# Finding the strain along [0001] under uniaxial stress at which Hf2Ti2CN3 (R-3m) reaches a given volume per atom

The target is a volume per atom of 11.073 Å³ for Hf2Ti2CN3 (R-3m), with a tolerance of 0.010 Å³. The setting to be varied is the strain along [0001] under uniaxial stress. All runs use PBE in VASP. Calculations are available only at the following settings: 0, +1.5, +3 and +4.5 %.

The first setting is +4.5 %. It gives 11.161 Å³.

So far the result is too high. It is known that stretching a crystal usually gives it more volume. The search therefore moves to +1.5 %. The value there is 10.988 Å³.

A straight line through the last two runs reaches the target at about +3.0 %. The nearest available setting is +3 %. It gives 11.072 Å³.

The target of 11.073 Å³ is thus met. The search required three runs.